# Finding the biaxial strain in the (111) plane that gives ZrCr2 (cubic Laves) its target volume per atom

This part of the work searches over biaxial strain in the (111) plane for ZrCr2 (cubic Laves) until its volume per atom matches 14.67 Å³ to within 0.03 Å³, using r2SCAN calculations in VASP. The available settings are -1.5, 0, +1.5 and +3 %, and nothing in between can be run.

First up is the run at 0 %, which gives 14.87 Å³. Our current value is too high, and stretching a crystal usually gives it more volume. That tells us which side to search, so the next setting was −1.5 %, giving 14.67 Å³. We are now within the tolerance of the target, so no further runs are needed. In total the search took two runs.